Target for Mg2GeSnO6 (R3): a volume per atom of 10.91 Å³, within 0.01 Å³. I vary the strain along [11-20] under uniaxial stress and calculate each setting with PBE in VASP 6.6.1. Runs are possible at -1, 0, +1 and +2 % only, so I have to work with those points.

Starting point: 0 %, giving 10.86 Å³. The last result is too low, and stretching a crystal usually gives it more volume. I therefore chose +2 % as the next setting. Result: 10.96 Å³.

The linear estimate from the last two runs is about +1.0 %. Nearest setting available: +1 %. Result: 10.91 Å³. The result matches the target of 10.91 Å³ closely enough, so I end the search.

The table below gives every run in the order it was made.

```
strain (%)  volume per atom (Å³)
0                          10.86
2                          10.96
1                          10.91
```